Sought here is the strain along [111] under uniaxial stress at which Zn2CuAu (Heusler) attains a Fermi velocity of 13.643 ×10⁵ m/s, within 0.003 ×10⁵ m/s, as calculated with PBE in VASP 6.6.1. At present, runs can be set up at -2, -1, 0, +1 and +2 % only.

At 0 %, the first run gives 13.617 ×10⁵ m/s. This is below the target, and one run does not show which way to go, so a second run is made at −1 %. It gives 13.634 ×10⁵ m/s. At −2 %, beyond the last setting in the same direction, the result is 13.651 ×10⁵ m/s. Neither −2 % nor −1 % comes within the tolerance, although their results enclose 13.643 ×10⁵ m/s and no setting lies between them. Of the two, −2 % is closer, with 13.651 ×10⁵ m/s. Interpolating linearly gives about −1.5 % as the point where 13.643 ×10⁵ m/s would be reached.